### Matching a target surface energy among films with (110) faces that contain phosphorus

The aim was to find which of 8 films with (110) faces that contain phosphorus had a surface energy of 0.549 J/m², within 0.030 J/m². The surface energy was calculated with PBE in GPAW 26.7.0, one candidate at a time. Values of the mean nearest-neighbour distance, taken from earlier calculations, were available for all candidates and are listed below.

| candidate | crystal structure | film | mean nearest-neighbour distance (Å) |
|---|---|---|---|
| InP(110) | rock salt | 7.8 Å | 2.6420 |
| AlP(110) | zinc blende | 7.8 Å | 2.3487 |
| GaAlP2(110) | I-42d | 9.6 Å | 2.3678 |
| LaB5P(110) | P4mm | 5.9 Å | 1.8471 |
| YPbPS(110) | P4/mmm | 5.8 Å | 2.7448 |
| YPbPSe(110) | P4/mmm | 5.9 Å | 2.8044 |
| LiPS3(110) | C2/m | 22.5 Å | 2.1366 |
| Al3PN2(110) | Cmc2_1 | 10.1 Å | 1.9622 |

In earlier results for films with (110) faces that contain phosphorus, those with a larger mean nearest-neighbour distance had mostly shown a lower surface energy. The candidates were selected on this basis.

1. AlP(110) was calculated first and gave 0.886 J/m².
2. This was too high, so a crystal with a larger mean nearest-neighbour distance came next: InP(110), with 2.6420 Å. It gave 0.534 J/m².

This was the crystal that had been looked for, and the search ended.